At what biaxial strain in the (0001) plane does the volume per atom of In4As3P (R3m) come to 28.626 Å³, within 0.090 Å³? This is answered by calculations with PBEsol, carried out in VASP 6.6.1. Within this data set, results can only be looked up at 0, +1.5, +3 and +4.5 %.

A first run is made at 0 %. It gives 27.516 Å³.

Because stretching a crystal usually gives it more volume, a value that is too low tells us which side to search next. The next setting is +3 %, with a result of 28.672 Å³.

That lies close enough to the target of 28.626 Å³, so no further runs are needed.

Interpolated between the runs, the point where the value is exactly 28.626 Å³ lies at about +2.88 %.